# Looking through films with (11-20) faces for the target ionisation energy

We go through 12 films with (11-20) faces one at a time, computing the ionisation energy with PBEsol in Quantum ESPRESSO, until one lands within 0.05 eV of 6.27 eV. Below, the table gives each candidate with its band gap from earlier calculations.

| candidate | crystal structure | film | band gap (eV) |
|---|---|---|---|
| MgCd4Te2Se3(11-20) | R3m | 4.4 Å | 2.084 |
| GaInN2(11-20) | R3m | 10.1 Å | 0.689 |
| Ga4CdAs4S(11-20) | R3m | 6.0 Å | 0.470 |
| AlGa2P3(11-20) | P3m1 | 7.7 Å | 1.177 |
| GaAlSb2(11-20) | R3m | 4.3 Å | 1.159 |
| MgCdSeS(11-20) | P3m1 | 8.3 Å | 2.292 |
| AgHF2(11-20) | R-3m | 9.3 Å | 1.727 |
| In3SbP2(11-20) | P3m1 | 4.3 Å | 1.535 |
| Al2GaN3(11-20) | P3m1 | 7.8 Å | 2.029 |
| K2Be2AsP(11-20) | P-6m2 | 7.6 Å | 1.516 |
| LaAgF4(11-20) | R-3m | 4.1 Å | 3.709 |
| Al3As2P(11-20) | P3m1 | 4.0 Å | 1.952 |

Among films with (11-20) faces, a larger band gap mostly goes with a higher ionisation energy, according to earlier results. The search uses this to pick candidates. Al2GaN3(11-20) goes first, with an ionisation energy of 5.60 eV. Below target, so a larger band gap is next: MgCd4Te2Se3(11-20) (2.084 eV) gives 5.68 eV. Since the value is too low, we try MgCdSeS(11-20), which has a larger band gap (2.292 eV). Result: 6.26 eV. That matches 6.27 eV, and the search ends with this crystal after three runs.